Matching a required Drude plasma energy of Hf2Au (I4/mmm) through the biaxial strain in the (001) plane

The aim of this part was to find the biaxial strain in the (001) plane at which the Drude plasma energy of Hf2Au (I4/mmm) reached 3.557 eV, within 0.006 eV. To answer this, calculations were run with PBEsol in VASP 6.6.1. Runs were possible only at the settings 0, +0.8, +1.6 and +2.4 %, so the calculations were limited to these values.

The search began at 0 %, with a result of 3.755 eV. The value from the first run was too high, and that run had been made at one end of the range of settings. This left only settings on one side, and of these +0.8 % was run next, giving 3.683 eV. A linear estimate from the last two runs put the target at about +2.20 %. The closest setting available was +2.4 %, and the run there gave 3.557 eV. The result was within the tolerance, and the search ended here after three runs.